### Searching crystals that contain germanium for a target minimum direct gap

We search 13 crystals that contain germanium for a minimum direct gap of 3.124 eV, within 0.100 eV, calculating one candidate at a time with vdW-DF-cx in VASP. Before these calculations, we relax the crystal structures with a different method, PBE.

Here is the mean atomic mass for all the candidates, known before we begin:

```
candidate          mean atomic mass (u)
Mg2HfGeO6 (R3)                       40
Mg2TiGeO6 (R3)                       27
HfGeO4 (Cmmm)                        53
Si9Ge (I-4m2)                        33
Si3Ge (Cm)                           39
Si2Ge (Cm)                           43
In2Ge2O7 (Fd-3m)                     44
Si7Ge5 (P3m1)                        47
BaGeF6 (R-3m)                        40
MgZn2Ge3O6 (P3m1)                    39
Si5Ge6Sn (Cm)                        58
Mg2ZrGeO6 (R3)                       31
Si3Ge5 (P3m1)                        56
```

For crystals that contain germanium, earlier results tell us something useful: when the mean atomic mass is higher, the minimum direct gap is mostly smaller. So we let the mean atomic mass steer the search.

1. We start with Si9Ge, and its minimum direct gap comes out at 0.504 eV.
2. The result is below the target, so we go for a lower mean atomic mass. With Mg2TiGeO6, at 27 u, we get 3.184 eV.

This crystal fits 3.124 eV, and the search ends here after two runs.